We search 10 crystals of space group Amm2 for a density of 6.5 g/cm³, within 0.1 g/cm³. Each candidate needs its own calculation. These use MACE-MPA-0+D3(BJ) in MACE.

Each candidate comes with a known mean atomic mass. Here are the values.

| candidate | mean atomic mass (u) |
|---|---|
| BaZr2PbO6 | 62.30 |
| La2I3Cl3 | 95.61 |
| K2PtI3Br | 104.84 |
| CsLaZr2O6 | 55.03 |
| KScZr2O6 | 36.25 |
| CaZr2PbO6 | 52.57 |
| Ca2ZrTiO6 | 31.52 |
| SrZr2PbO6 | 57.33 |
| ZrTi3S5O3 | 36.93 |
| Ba4ZrHfTi2O12 | 55.34 |

Earlier data on crystals of space group Amm2 help here. In these, the density is mostly higher where the mean atomic mass is higher. This tells us which candidate to try.

The first calculation is for BaZr2PbO6. It gives 6.9 g/cm³. The last result is too high. We therefore try CsLaZr2O6, whose mean atomic mass of 55.03 u is lower. This gives 6.1 g/cm³. By a straight line through the last two results, we need a mean atomic mass of about 58.66 u. SrZr2PbO6 has 57.33 u, the nearest value left. Its result is 6.6 g/cm³. This crystal meets the tolerance. The search ends after three runs.